Task: find the biaxial strain in the (0001) plane at which the minimum optical phonon frequency of MgGeN2 (R-3m) reaches 220.9 cm⁻¹, within 1.0 cm⁻¹. Calculations with PBEsol in the unnamed code. Runs are available only at -2, -1, 0, +1 and +2 %.

Run 1, at +2 %: 200.1 cm⁻¹.

Result of the first run is below the target. That run already sat at the limit of the range, so the search can only move one way. +1 % gives 206.9 cm⁻¹.

Estimate by straight line: −1.1 %. Next run at −1 %: 220.4 cm⁻¹.

The result is close enough to 220.9 cm⁻¹. Search ends.

The runs so far are listed below in chronological order.

| strain (%) | min. optical phonon at Γ (cm⁻¹) |
|---|---|
| 2 | 200.1 |
| 1 | 206.9 |
| −1 | 220.4 |